## Finding the share of S replaced by Cl that sets the lattice parameter a of Li2S (antifluorite)

For Li2S (antifluorite), the lattice parameter a should be 5.6992 Å, within 0.0008 Å. Which share of S replaced by Cl gives this? r2SCAN calculations in the unnamed plane-wave code are used to find out. Runs are possible only at 0, 5, 7.69 and 12.5 %.

The calculation at 5 % comes first. It gives 5.6976 Å. This is too low. One run does not show which way to go. So a second run is made at 12.5 %. It gives 5.7100 Å.

The target lies between the results at 5 % and 12.5 %. So the next run is at 7.69 %, between them. It gives 5.7018 Å. The search ends without a match. 5.6992 Å falls between the results of the neighbouring settings 5 % and 7.69 %, but neither is within the tolerance. The closest is 5 %, at 5.6976 Å. Interpolating in a straight line gives about 6.0 %.

The runs are collected in the following table, in the order they were made.

```
share replaced (%),a (Å)
5,5.6976
12.5,5.7100
7.69,5.7018
```